## Films that contain oxygen: a search by work function

The question is which of 11 films that contain oxygen has a work function of 5.258 eV, to within 0.100 eV. To answer it, we calculate the work function candidate by candidate, using r2SCAN+rVV10 in the unnamed plane-wave code. Here is the mean nearest-neighbour distance for each candidate, as found in earlier calculations:

```
candidate         crystal structure                     film  mean nearest-neighbour distance (Å)
LiNiSO(11-20)                  P3m1                    7.5 Å                                1.937
IrO2(100)                    rutile                    6.8 Å                                1.941
Ag2O(10-11)               CdI2 type                   12.1 Å                                2.263
Sr2FeO3(001)                   Immm                   12.4 Å                                2.158
Ba2CuO3(100)                   Immm                    5.6 Å                                2.115
MgZn2CdO4(010)                 Amm2                   12.0 Å                                1.938
Ru3W3Se2O10(100)                  –  10 Å, Se at the surface                                1.986
LiOsO3(11-20)                  R-3c                    7.6 Å                                1.854
Ru3W3S2O10(100)                   –   10 Å, S at the surface                                1.969
Sr2Ca2BiSbO(100)               I4mm                   11.9 Å                                2.739
SbO2(001)                      C2/c                    3.9 Å                                1.920
```

We can use a trend seen in earlier results for films that contain oxygen. Those with a larger mean nearest-neighbour distance mostly have a smaller work function, which tells us where to look.

1. We start with Sr2Ca2BiSbO(100). Its work function comes out as 3.213 eV.
2. The value is below the target. We move to a smaller mean nearest-neighbour distance and pick Ag2O(10-11), with 2.263 Å, which gives 5.338 eV.

This crystal matches the target of 5.258 eV, so we are done after two runs.